Finding the pressure at which MgZn2Ag (Heusler) reaches a target density

I looked for the pressure that brings the density of MgZn2Ag (Heusler) to 6.87 g/cm³, within 0.04 g/cm³, using PET-MAD-S 1.6 in UPET 0.3.1 and trying one setting after another. Bear in mind that the calculations can be set up at 0, 4, 8 and 12 GPa and at no other settings.

At 4 GPa, the first calculation came out at 7.19 g/cm³. Since the value was too high and pressure raises the density, the sensible next step was 0 GPa. It gave 6.85 g/cm³. Since this lies within the tolerance, the search was complete after two runs. Interpolating between the runs, exactly 6.87 g/cm³ would be reached at about 0.24 GPa.